A crystal with a wanted density among crystals that contain phosphorus

Problem: which of 13 crystals that contain phosphorus has a density of 2.86 g/cm³, within 0.20 g/cm³? The density is calculated for one candidate at a time with PBE+D3(BJ) in VASP. The candidates, with their known mean atomic mass, are:

| candidate | mean atomic mass (u) |
|---|---|
| Ta2PN2F (Pc) | 73.3 |
| AlB7P8 (Pmm2) | 21.9 |
| RbAlPBr (Cc) | 55.8 |
| BiPTe2Se (R3m) | 114.8 |
| MgMnPCl (R3m) | 36.4 |
| ScB7P8 (P-6m2) | 23.0 |
| Sb2AsPO8 (Pm) | 39.8 |
| Cu3BiP (Pmm2) | 86.1 |
| BaNaP (P-62m) | 63.8 |
| TaFeP2Br2 (P-6m2) | 76.4 |
| AsP2 (Pa-3) | 45.6 |
| GaIn3As3P (Amm2) | 83.7 |
| GaB5P3N3 (Amm2) | 21.6 |

Earlier results for crystals that contain phosphorus show that those with a higher mean atomic mass mostly have a higher density. This guides the choice of the next candidate.

Starting with BaNaP, the calculation gives a density of 3.83 g/cm³. To bring the value down, RbAlPBr is calculated (mean atomic mass 55.8 u, lower): 3.00 g/cm³. This is the crystal we were looking for, so the search ends.